This search looks for the biaxial strain in the (100) plane at which the minimum direct gap of MoSeS (Cm) hits 1.11 eV to within 0.01 eV, using PBE+D3(BJ) as implemented in VASP. Runs are possible only at -3.6, -2.4, -1.2 and 0 %.

Starting point: 0 %, which gives 1.16 eV. With the first run at an end of the range and its value too high, there is just one side left to search. Next in line is −2.4 %, giving 1.03 eV.

From the last two runs, a straight line predicts the target at roughly −0.9 %. The nearest setting on offer is −1.2 %. It yields 1.10 eV. That meets the target of 1.11 eV within the tolerance, so no further runs are needed.